**Selection of a crystal from crystals of three elements for a set minimum direct gap**

To identify which of 8 crystals of three elements had a minimum direct gap of 2.5 eV within 0.1 eV, the candidates were calculated individually with HSE03 in VASP 6.6.1. These calculations were performed on structures relaxed in advance with PBEsol. The candidates are listed below together with their mean atomic mass, which was known in advance.

```json
[
  {"candidate": "ZnSnSb2", "structure": "I-42d", "mean atomic mass (u)": 107},
  {"candidate": "CaMg2Bi2", "structure": "P-3m1", "mean atomic mass (u)": 101},
  {"candidate": "GaInP2", "structure": "P-4m2", "mean atomic mass (u)": 62},
  {"candidate": "ZnSiO3", "structure": "Cm", "mean atomic mass (u)": 28},
  {"candidate": "Si3Ge2Sn", "structure": "P3m1", "mean atomic mass (u)": 58},
  {"candidate": "Al2SbP", "structure": "P-4m2", "mean atomic mass (u)": 52},
  {"candidate": "TiCu4S4", "structure": "I-42m", "mean atomic mass (u)": 48},
  {"candidate": "Sr3SbN", "structure": "Pm-3m", "mean atomic mass (u)": 80}
]
```

The choice of candidates was guided by earlier results for crystals of three elements, in which the minimum direct gap was mostly smaller where the mean atomic mass was higher.

For Sr3SbN, the first candidate, the calculated minimum direct gap was 0.7 eV. As the value fell short of the target, the next candidate was ZnSiO3, whose mean atomic mass was lower at 28 u. The result was 2.5 eV. The value agreed with the target of 2.5 eV, so this crystal was taken as the one sought.